A bulk modulus of 81.4 GPa, to within 6.0 GPa, is sought among 17 crystals of space group P-43m that contain tin. One candidate at a time is calculated with PET-OMAD-S in UPET 0.3.1. In the following table, the volume per atom known from earlier calculations is shown for each candidate.

\begin{tabular}{lr}
\hline
candidate & volume per atom (Å³) \\
\hline
HfTi3Ni4Sn4 & 17.26 \\
Si5Sn3 & 24.98 \\
Cs4SnTe4 & 48.99 \\
Hf4Ni4Ge3Sn & 16.76 \\
Si7Sn & 21.56 \\
In7Au4Sn & 23.46 \\
SiSn3C4 & 14.33 \\
Mg4Cu4SnSb3 & 19.39 \\
Si3SnC4 & 11.57 \\
Si4Ge3Sn & 22.56 \\
Zr3HfNi4Sn4 & 18.56 \\
Hf3TiNi4Sn4 & 18.02 \\
Hf4Ni4GeSn3 & 17.84 \\
SnC7 & 7.95 \\
Mg4Cu4Sn3Sb & 19.37 \\
Ge5Sn3 & 27.07 \\
Mg4SnN4 & 13.12 \\
\hline
\end{tabular}

For crystals of space group P-43m that contain tin, a lower bulk modulus has mostly been found together with a larger volume per atom in earlier results, and candidates are chosen on this basis. The search is begun with SiSn3C4, for which 147.6 GPa is obtained. As the value lies above the target, In7Au4Sn is selected, having a larger volume per atom of 23.46 Å³. It gives 67.9 GPa. By a straight line through the last two points, the target lies near a volume per atom of 21.91 Å³. Si7Sn, with 21.56 Å³, comes closest and gives 79.6 GPa. This crystal is accordingly taken as the one that was looked for, and no further crystals are examined.